### Screening crystals that contain niobium by maximum zone-centre phonon frequency without LO shift

Our search covers 11 crystals that contain niobium. The target is a maximum zone-centre phonon frequency without LO shift of 247.70 cm⁻¹ with a tolerance of 20.00 cm⁻¹. Each step is one calculation with PET-MAD-S 1.6 in UPET 0.3.1. Before we begin, it helps to see what is known. Earlier calculations give the following volumes per atom for the candidates.

| candidate | structure | volume per atom (Å³) |
|---|---|---|
| TiNbV2Si4 | Pmm2 | 14.21 |
| HfNbCN | P3m1 | 11.44 |
| Nb2W2Mo | C2/m | 16.69 |
| TaNb3Sb2As2 | Cm | 19.38 |
| HfNbC | R3m | 15.13 |
| NbMoTe3 | P2_1/m | 24.57 |
| Ta2NbRu4W | P4mm | 15.56 |
| HfNbSi4 | Amm2 | 15.43 |
| ZrTaNb2N4 | P-6m2 | 10.98 |
| Ta2Nb2CN3 | Cm | 10.96 |
| NbPSe4 | Cmmm | 23.13 |

In earlier results for crystals that contain niobium, crystals with a larger volume per atom mostly show a lower maximum zone-centre phonon frequency without LO shift. The choice of candidate follows this trend.

Our first calculation is for ZrTaNb2N4. The maximum zone-centre phonon frequency without LO shift is 682.18 cm⁻¹.

The value is above the target. We therefore choose TaNb3Sb2As2, which has a larger volume per atom of 19.38 Å³, and obtain 265.52 cm⁻¹.

This is within the tolerance of the target, so this crystal is the one we were looking for.